## Selecting crystals with the Heusler structure that contain silicon by elastic constant C44

The elastic constant C44 of 10 crystals with the Heusler structure that contain silicon is calculated one by one with PET-OMat-S in UPET 0.3.1 until one comes to 100 GPa within 3 GPa.

The following values of volume per atom come from earlier calculations on the candidates.

```
candidate  volume per atom (Å³)
FeCo2Si                    11.1
V2FeSi                     12.5
VFe2Si                     11.1
MnRh2Si                    13.3
AlFe2Si                    11.0
MnNi2Si                    11.5
MnCo2Si                    11.2
CrCo2Si                    11.2
Mn2ReSi                    11.9
Mn2MoSi                    12.1
```

The candidates are crystals with the Heusler structure that contain silicon. Earlier results for crystals with the Heusler structure that contain silicon indicate that a larger volume per atom mostly comes with a lower elastic constant C44, and this guides which candidate is tried.

1. First candidate: AlFe2Si, giving 130 GPa.
2. Too high: the search moves to a larger volume per atom, choosing Mn2ReSi (11.9 Å³). The result is 114 GPa.
3. The last two results, joined by a straight line, point to a volume per atom of about 12.7 Å³. Of the remaining crystals, V2FeSi (12.5 Å³) is nearest, with 76 GPa.
4. A linear estimate through the last two points gives a volume per atom of about 12.1 Å³, so Mn2MoSi, at 12.1 Å³, is next. It yields 99 GPa.

This crystal is the one sought, and the search ends after four runs.